Setting the density of NaMo6Se8 (R-3) by adjustment of pressure

Calculations with PBEsol in VASP are used to find the pressure that brings the density of NaMo6Se8 (R-3) to 7.2 g/cm³ within 0.1 g/cm³. Calculations are available only at the following settings: 0, 2, 4 and 8 GPa.

An initial run is made at 0 GPa and gives 6.7 g/cm³. With the result too low, the next setting is chosen on the side indicated by physics: pressure raises the density. The run at 4 GPa returns 7.2 g/cm³. This meets the tolerance, and the search is complete after two runs.